Target for BaAlGeH (P3m1): a minimum direct gap of 1.159 eV, within 0.020 eV. I change the biaxial strain in the (0001) plane and calculate each setting with LDA (VWN) in FLEUR MaX-R8.1. Before these runs, the structures were relaxed with PBEsol. My runs have to be done at one of -2, -1, 0, +1 and +2 %.

At −2 % the result is 1.283 eV. My starting point was already at the end of the range, and the result there was too high. That leaves only one direction to go, so the next run was −1 %, which gave 1.228 eV.

The linear estimate from the last two runs is about +0.3 %. I used 0 %, the closest setting, and got 1.169 eV. Good enough: the result is within tolerance, and I made three runs in total.